At what share of Zr replaced by Ta does Zr3HfO8 (I-42m) arrive at a density of 8.2 g/cm³, give or take 0.2 g/cm³? The search below answers this with MACE-MPA-0 calculations in MACE. Because runs can only be performed at 0, 33.3, 66.7 and 100 %, the question comes down to choosing among these settings.

To begin with, a run at 0 % gives 6.9 g/cm³. Since the opening run was already at an extreme setting and fell short, the search could only move in one direction from there. It turned next to 66.7 %, which yields 9.2 g/cm³. A straight line through the last two runs reaches the target at about 38 %. The nearest available setting is 33.3 %, which gives 8.1 g/cm³. This result is close enough to the target of 8.2 g/cm³, and the search stops.